# Finding the pressure that gives Ga7InSe7S (P3m1) a chosen band gap

The band gap of Ga7InSe7S (P3m1) is to be brought to 1.431 eV, within 0.010 eV, by a suitable choice of pressure. The calculations use HSE06@PBE in GPAW 26.7.0. Structural relaxation had been done earlier, with r2SCAN+D3(BJ). For this question the available settings are 0, 1.5, 3, 4.5 and 6 GPa. No other values can be computed.

Starting at 0 GPa, the calculation gives 1.613 eV. The search began at the edge of the available settings, where the result came out too high. This leaves one direction open, and the run with 1.5 GPa gives 1.608 eV. Moving on in the same direction, the next run at 3 GPa gives 1.519 eV. A linear estimate from the last two results places the target near 4.5 GPa, so the next run is at 4.5 GPa, the closest setting. It gives 1.427 eV. The target, 1.431 eV, is reached within the tolerance, so the search ends.